Which of these 11 crystals of three elements has a maximum zone-centre phonon frequency without LO shift of 576.50 cm⁻¹, within 20.00 cm⁻¹? We calculate the maximum zone-centre phonon frequency without LO shift for one candidate at a time, using PBEsol in the unnamed plane-wave code.

Each candidate's volume per atom is known from earlier calculations, as shown in this table:

```
candidate,volume per atom (Å³)
Ba4Ta2O9 (P6_3/m),17.36
Ga6SbP5 (P3m1),21.38
ZrSnO4 (Pc),11.75
Co2SiGe (P2_1),11.23
CaIn2Te4 (I-4),34.75
SrZnF4 (Cmc2_1),13.64
Ta2WN3 (Amm2),10.42
CoSnO3 (R-3),11.21
AlGa4Bi5 (Imm2),31.80
BaPd2As2 (I4/mmm),20.59
Hf2NbN (Cmmm),16.03
```

Earlier results for crystals of three elements show that those with a larger volume per atom mostly have a lower maximum zone-centre phonon frequency without LO shift. We use this to guide our choice. Our first candidate, SrZnF4, gives 467.22 cm⁻¹. We are below the target, which points to a smaller volume per atom. The next candidate is Ta2WN3, with a volume per atom of 10.42 Å³, and it gives 599.43 cm⁻¹. The linear estimate from the last two results is a volume per atom of about 10.98 Å³. Among those left, CoSnO3 is nearest at 11.21 Å³, and its result is 572.21 cm⁻¹. That is the crystal we wanted. The search ends here.